The question here is which pressure brings the band gap of Cl (Cmce) to 6.297 eV, within 0.070 eV. I ran G0W0@HSE06 in VASP to find it. I used structures relaxed with HSE06+D3 as input for these calculations. The available runs cover 0, 1.5, 3 and 6 GPa and nothing in between.

Starting at 0 GPa, I obtain 7.019 eV.

My first run used a setting at one end of the available range, and the value came out too high. That left only the settings on one side. I ran 1.5 GPa next, and it gave 6.341 eV. This lies close enough to the target of 6.297 eV, and I stopped after two runs.